### Finding the thickness of a film with (110) faces at which AlIr (CsCl type) reaches a target surface energy

For AlIr (CsCl type), the thickness of a film with (110) faces is sought at which the surface energy comes to 1.795 J/m², with a tolerance of 0.010 J/m². Each run is a PET-OMat-S calculation in UPET 0.3.1. Calculations are available only at 4.2, 6.3, 8.5 and 10.6 Å.

The initial run is made at 4.2 Å and gives 2.031 J/m².

A value that is too high at the extreme setting of the range leaves only one direction open. The search continued with 8.5 Å and obtained 1.840 J/m².

Moving further in the same direction, to 10.6 Å, gives 1.799 J/m².

This meets the target 1.795 J/m² within the tolerance, and no further run is needed.